Calculations with optB88-vdW in VASP 6.6.1 are used to find at which pressure the minimum direct gap of MgCu2F12 (P-4m2) comes to 0.249 eV, within 0.004 eV. The structures used here had been relaxed beforehand with r2SCAN+D3(BJ). Runs could be performed at 0, 0.5, 1 and 2 GPa and at no other settings.

Starting at 2 GPa, the value obtained is 0.186 eV. With the first run placed at the extreme end of the range and its result too low, the search could only move in one direction. 0.5 GPa was therefore tried next, giving 0.249 eV. Since this is within the tolerance of the target value, the search was complete after two runs.